Searching crystals that contain barium for a crystal with a given mean nearest-neighbour distance

For 12 crystals that contain barium, the mean nearest-neighbour distance is calculated with AM05 in VASP, candidate by candidate, until one reaches 2.61 Å within 0.03 Å. The known mean atomic mass of the candidates is as follows.

| candidate | mean atomic mass (u) |
|---|---|
| BaNaHfBiO6 (F-43m) | 64.4 |
| BaZnSe2 (P3m1) | 90.2 |
| BaS2 (C2/c) | 67.2 |
| BaCaO2 (R-3m) | 52.4 |
| BaRh2As2 (I4/mmm) | 98.6 |
| BaNaSnBiO6 (F-43m) | 58.4 |
| BaTe3 (P-42_1m) | 130.0 |
| BaMgIn3 (I-4m2) | 101.2 |
| Ba2ZrTiO6 (P4/mmm) | 51.0 |
| BaPbO2 (R-3m) | 94.1 |
| BaTaO3 (cubic perovskite) | 73.3 |
| BaHfSO2 (P4/mmm) | 76.0 |

Among crystals that contain barium, a higher mean atomic mass mostly goes with a larger mean nearest-neighbour distance, according to earlier results. This guides the choice of candidates.

1. For BaTe3, the first candidate, the result is 3.14 Å.
2. The result lies above the target. Next is BaZnSe2, whose mean atomic mass of 90.2 u is lower, and the calculation gives 2.62 Å.

That is within the tolerance, which ends the search with this crystal.